**Longitudinal speed of sound across crystals of space group F-43m: locating a wanted value**

This search goes through 12 crystals of space group F-43m to find one whose longitudinal speed of sound is 9.32 km/s, within 0.20 km/s. Candidates are run one at a time with GFN1-xTB in tblite.

We start from the volume per atom of the candidates, taken from earlier calculations and collected in the table below.

| candidate | volume per atom (Å³) |
|---|---|
| HfSi4GeN8 | 9.886 |
| In2AsP | 27.237 |
| MgGa4CdO8 | 11.580 |
| MgZnGa4O8 | 11.329 |
| ZrSi4GeN8 | 9.767 |
| Si4GePbN8 | 10.136 |
| Si7SnC8 | 11.471 |
| Al6GaBP8 | 20.373 |
| HfSi5N8 | 9.670 |
| TiSi4GeN8 | 9.330 |
| Si7PbC8 | 11.862 |
| ZrSi5N8 | 9.638 |

Earlier results for crystals of space group F-43m show that those with a larger volume per atom mostly have a lower longitudinal speed of sound. This guides which candidate to try next. We start with Si4GePbN8, which gives 7.88 km/s. The result is below the target. We move to a crystal with a smaller volume per atom, TiSi4GeN8 at 9.330 Å³, and obtain 9.23 km/s. This is the crystal the search was looking for.